Screening crystals that contain aluminium by their band gap

Our goal is a band gap of 1.2 eV, within 0.1 eV, and the candidates are 12 crystals that contain aluminium. Each is calculated separately with PBE+D4 using VASP. The mean nearest-neighbour distance of every candidate is already known from earlier calculations, as the following table shows.

| candidate | structure | mean nearest-neighbour distance (Å) |
|---|---|---|
| AlGaIn2O6 | P-6m2 | 1.9703 |
| AlGaIn2S6 | P-6m2 | 2.4311 |
| MgAlInO4 | R3m | 1.9472 |
| Al2SeS | P6_3mc | 2.3813 |
| AlGaIn2Se6 | P-6m2 | 2.5702 |
| AlSb | wurtzite | 2.6620 |
| Al5CuS8 | F-43m | 2.2924 |
| AlGa2Sb3 | P3m1 | 2.6503 |
| Al5InN6 | P-3m1 | 2.0551 |
| LiAl | Fd-3m | 2.7225 |
| AlInAs2 | P-4m2 | 2.5107 |
| AlIn2P3 | P3m1 | 2.4477 |

For crystals that contain aluminium, earlier results suggest that the mean nearest-neighbour distance and the band gap tend to move in opposite directions: a larger mean nearest-neighbour distance mostly comes with a smaller band gap. This guides the choice of candidates.

1. For the first candidate, MgAlInO4, the band gap is found to be 2.6 eV.
2. Since the value lies above the target, we turn to a crystal with a larger mean nearest-neighbour distance, namely Al2SeS with 2.3813 Å, and obtain 1.2 eV.

Because this result meets the target of 1.2 eV within the tolerance, this crystal is the one the search was after.